Crystals of space group I4mm: screening by effective hole mass

This section searches 14 crystals of space group I4mm for one whose effective hole mass is 1.342 mₑ, within 0.050 mₑ. Each candidate is calculated separately with r2SCAN in VASP 6.6.1.

Earlier calculations give the following values of minimum direct gap for the candidates.

| candidate | minimum direct gap (eV) |
|---|---|
| Ca3HfTiO7 | 2.6 |
| Ba2Ca2BiAsS | 0.8 |
| Ca3ZrHfO7 | 4.1 |
| Ba4BiPSe | 0.7 |
| Sc3AlGaN5 | 0.7 |
| Sc4GaIn2N7 | 0.7 |
| SrLaInO4 | 4.1 |
| LaMgAlO4 | 3.5 |
| Hg2IF | 3.0 |
| MgPb2Te2Se | 1.1 |
| Mg4PbSe2S3 | 1.4 |
| Sr3HfTiO7 | 2.6 |
| LaScCdO4 | 2.1 |
| HfGeN2O | 1.3 |

The choice was guided by a trend found in earlier results for crystals of space group I4mm: where the minimum direct gap is larger, the effective hole mass is mostly larger as well. The search begins with Hg2IF, which gives 0.723 mₑ. Since the result is too low, Ca3ZrHfO7 is chosen next for its larger minimum direct gap of 4.1 eV. Its calculated value is 1.374 mₑ. Its value lies within the tolerance, and it is thus the crystal sought.